### A hunt through crystals of space group Imm2 for a target minimum optical phonon frequency

The search is for one of 12 crystals of space group Imm2 with a minimum optical phonon frequency of 42.33 cm⁻¹, give or take 3.00 cm⁻¹. Each candidate is calculated in turn with PBEsol in the unnamed plane-wave code. We can start from earlier results, which give the following values of bulk modulus for the candidates.

| candidate | bulk modulus (GPa) |
|---|---|
| TaVN2 | 355.38 |
| Zn5TeSe2S2 | 66.26 |
| TiTaWC3 | 336.06 |
| Ga2InN3 | 167.85 |
| Ga5SbAs4 | 64.38 |
| LuYAl2O6 | 200.04 |
| Zn4CdTeSe4 | 58.91 |
| Mg4CdSe4S | 50.05 |
| ZrTiNbN3 | 292.61 |
| ZrAu7Pt | 173.98 |
| GaIn2As3 | 59.38 |
| Si5Ge7Sn2 | 70.14 |

Among crystals of space group Imm2, a higher bulk modulus has mostly gone together with a higher minimum optical phonon frequency in earlier results. That helps decide which candidate to try.

The search begins with Zn4CdTeSe4, giving 34.76 cm⁻¹.

That falls short of the target, which points to a higher bulk modulus. The choice is Si5Ge7Sn2, with a bulk modulus of 70.14 GPa, and it comes out at 42.95 cm⁻¹.

This crystal fits the target of 42.33 cm⁻¹, and the search ends here.